Among 15 crystals of space group P4_2/mnm, one with a volume per atom of 12.55 Å³ is sought, within 0.10 Å³. The volume per atom comes from CHGNet 0.3.0 runs in the chgnet package, one candidate after the other. The mean atomic mass of each candidate is already known:

| candidate | mean atomic mass (u) |
|---|---|
| MgO | 20 |
| TiO2 | 27 |
| Ga2MoO6 | 37 |
| In2MoO6 | 47 |
| HfO2 | 70 |
| MgTa2O6 | 54 |
| CdO | 64 |
| Al2MoO6 | 27 |
| SiO2 | 20 |
| GeO2 | 35 |
| CaTa2O6 | 55 |
| ZrO2 | 41 |
| MoO2 | 43 |
| ZnO | 41 |
| Li2MnF6 | 20 |

For crystals of space group P4_2/mnm, earlier results link a higher mean atomic mass to a larger volume per atom in most cases, which helps pick the next candidate.

The search starts with GeO2, which gives 9.74 Å³. Too low. Next comes CaTa2O6, with a higher mean atomic mass of 55 u. Result: 12.90 Å³. A straight line through the last two results puts the target at a mean atomic mass of about 53 u. MgTa2O6 comes nearest among those left, at 54 u, and gives 11.75 Å³. The search ends here without a match. Going by the results so far and the search rule, the wanted crystal should have a mean atomic mass between 54 u and 55 u. None of the untried candidates falls in that range. The closest result was that of CaTa2O6, at 12.90 Å³.